Which of these 8 crystals of space group Pmmm that contain lead has a Young's modulus of 103 GPa, within 3 GPa? To answer that, the candidates were calculated one at a time with PET-OMAD-S in UPET 0.3.1. The table below lists the mean nearest-neighbour distance for each candidate, as known from earlier calculations.

```
candidate    mean nearest-neighbour distance (Å)
Sn3Pb3Te5S                                  3.10
Pb4Se3S                                     3.01
Pb8Te7S                                     3.14
Pt10Si2SnPb                                 2.54
SnPb3Se2S2                                  2.97
Ti2CdPb                                     2.95
CsPbI2Cl                                    3.21
Pt3PbS4                                     2.37
```

For crystals of space group Pmmm that contain lead, earlier results suggest a trend: the mean nearest-neighbour distance and the Young's modulus tend to move in opposite directions, so those with a larger mean nearest-neighbour distance mostly have a lower Young's modulus. This guides which one to pick.

For the first run I took Pt10Si2SnPb, and the result is 161 GPa. Too high, so the next choice is a crystal whose mean nearest-neighbour distance is larger. That is Ti2CdPb, at 2.95 Å, and it comes out at 105 GPa. That is close enough to 103 GPa, so the search stops with this crystal.